For H4C9N2O (C2/m), I searched for the pressure that gives a minimum direct gap of 2.526 eV, within 0.020 eV. The runs used HSE06+D3(BJ) in the unnamed code. Any run would have to use one of 0, 1, 2 and 4 GPa.

Starting at 0 GPa, I got 2.874 eV. Since the first run already used a setting at the end of the range, there was nowhere to go but back. Its value had been too high. I moved to 2 GPa. That run gives 2.670 eV.

A straight line through the last two runs reaches the target at about 3.4 GPa. The nearest available setting is 4 GPa, which gives 2.532 eV. That is within the tolerance, so the search stops here.